# Control of lattice parameter a in TiZnIr2 (Heusler) by share of Ti replaced by W

The aim is to find the share of Ti replaced by W that brings the lattice parameter a of TiZnIr2 (Heusler) to 6.127 Å with a tolerance of 0.001 Å. Calculations are carried out at the PBE level in the unnamed plane-wave code. Runs are available exclusively at 0, 7.69, 12.5 and 25 %, and no intermediate settings were examined.

An initial run at 25 % yields 6.152 Å. With the extreme setting yielding an excessive value in the first run, the remaining candidates all lie on a single side. The subsequent calculation at 7.69 % returns 6.136 Å. Moving further in the same direction, to 0 %, is required, as the last step did not go far enough. The result is 6.127 Å. The result agrees with 6.127 Å to within the tolerance, so the search ends here, after three runs in total.